Finding the biaxial strain in the (0001) plane at which Zn3Hg3SeS5 (P3m1) reaches the wanted volume per atom

At what biaxial strain in the (0001) plane does Zn3Hg3SeS5 (P3m1) reach a volume per atom of 22.289 Å³, to within 0.060 Å³? I run PBEsol calculations in ABINIT to answer that. I can run the calculations at -2, -1, 0, +1 and +2 % and at no other settings.

At 0 %, the first run comes out at 22.700 Å³. So far the value comes out too high. I choose -1 % next because stretching a crystal usually gives it more volume, and it gives 22.395 Å³. Since the last step goes the right way without getting there, I try -2 %, further on, and get 22.112 Å³. Although 22.289 Å³ falls between the results for the neighbouring settings -2 % and -1 %, neither of them comes within the tolerance, so the search ends without a match. Of the two, -1 % comes closest with 22.395 Å³, and interpolating linearly between them puts the target near -1.4 %.